At what share of Sc replaced by La does the volume per atom of ScCoTe (half-Heusler) come to 19.9 Å³, within 0.2 Å³? I answered this with PBE calculations in VASP. It should be said that runs could only be carried out at 0, 25, 50, 75 and 100 %, and no intermediate settings were considered.

I started at 100 %, which gives 23.4 Å³.

The first run used the setting at one end of the available range, and the value it gave was too high. This meant that only the settings on one side of it were left to try, so the next run used 75 %, which gave 22.3 Å³.

A linear estimate from the last two runs puts the target at roughly 20 %, so the next run was at 25 %, the closest setting available. It gives 19.9 Å³.

This is within the tolerance, so the search ended here.